## Screening sheets that contain sulfur for a target ionisation energy

The question was which of 11 sheets that contain sulfur had an ionisation energy of 5.8 eV, within 0.1 eV. The ionisation energy was calculated for one candidate at a time with LDA in PySCF. Prior to these calculations, r2SCAN+D3(BJ) had been used to relax the crystal structures.

Before the search, the band gap of every candidate was available from earlier work, and these values were tabulated as follows.

| candidate | form | band gap (eV) |
|---|---|---|
| WMoTe2S2 | 3 layers | 1.018 |
| Sb2S3 | 2 layers | 1.153 |
| W2MoS6 | single layer | 1.711 |
| WS2 | 4 layers | 1.152 |
| WSeS | 4 layers | 0.944 |
| SnS2 | 2 layers | 1.372 |
| ZrS2 | single layer | 1.108 |
| As2S3 | 2 layers | 1.967 |
| WMoSe3S | 2 layers | 1.146 |
| WMoS4 | 2 layers | 1.213 |
| WS3 | single layer | 1.223 |

Previous results for sheets that contain sulfur indicated that the band gap and the ionisation energy mostly rose together, with a larger band gap usually meaning a higher ionisation energy. This informed the selection.

Starting with W2MoS6, the ionisation energy was found to be 6.0 eV. This was too high, so a crystal with a smaller band gap was tried next: WS3, with a band gap of 1.223 eV. It gave 5.7 eV. This crystal therefore matched the target of 5.8 eV, and the search was complete after two runs.